**A step-by-step screen of crystals that contain chlorine for a wanted minimum direct gap**

In this example we have 15 crystals that contain chlorine and want to find one whose minimum direct gap is 1.715 eV, within 0.200 eV. The minimum direct gap is calculated for one candidate at a time, using MS2 in VASP. Before these calculations, the crystal structures had already been relaxed with a different method, PBE. We already know the mean atomic mass for all candidates, and it is listed below.

| candidate | mean atomic mass (u) |
|---|---|
| Ag4Br3Cl (Pm-3m) | 88.3 |
| K2SnCl6 (P4/mnc) | 45.5 |
| BiSeCl (Pnma) | 107.8 |
| Na2BrCl (R-3m) | 40.3 |
| Rb4Br3Cl (Pm-3m) | 77.1 |
| Na4Br3Cl (Pm-3m) | 45.9 |
| K2YAuCl6 (Fm-3m) | 57.7 |
| Li4Br3Cl (Pm-3m) | 37.9 |
| Cu2ICl (Pmc2_1) | 72.4 |
| NaCl (rock salt) | 29.2 |
| MgH4BrClO2 (Cm) | 19.5 |
| CdSbS2Cl (Pnma) | 66.7 |
| LiAg3Cl4 (C2/m) | 59.0 |
| CsClO3 (Pmn2_1) | 43.3 |
| K4Br3Cl (Pm-3m) | 53.9 |

A helpful pattern comes from earlier results for crystals that contain chlorine: when the mean atomic mass is higher, the minimum direct gap is mostly smaller. We use this to decide where to look.

To get started, we calculate NaCl and obtain 5.704 eV.

The result is too high. Following our rule, we turn to Ag4Br3Cl, which has a higher mean atomic mass of 88.3 u, and obtain 3.008 eV.

To bring the value down toward the target, we pick a crystal with a higher mean atomic mass, namely BiSeCl with 107.8 u. It yields 1.789 eV.

So this is the crystal we were looking for, with a result close enough to 1.715 eV. The search took three runs.